For Ti6AlNi (Pm-3), the aim was to find the biaxial strain in the (001) plane at which the in-plane stress reaches -1.8 GPa, to within 0.2 GPa. The calculations were made with PET-OMAD-S in UPET. Runs are possible only at the following settings: -1, -0.5, +0.5 and +1 %.

A first run at -1 % gave a value of -2.3 GPa. It is known that more stretching needs more tensile stress. As the value was too low, the next run used +0.5 %, and the result was 1.1 GPa.

The results at -1 % and +0.5 % bracket the target. The next run, at -0.5 % between them, gave -1.2 GPa. I was not able to find a setting that reaches the target. The results for -1 % and -0.5 %, which are adjacent among the available settings, bracket -1.8 GPa without either being within the tolerance. The closest result is that of -1 %, -2.3 GPa. On a straight line between the two, the target would be reached at about -0.77 %.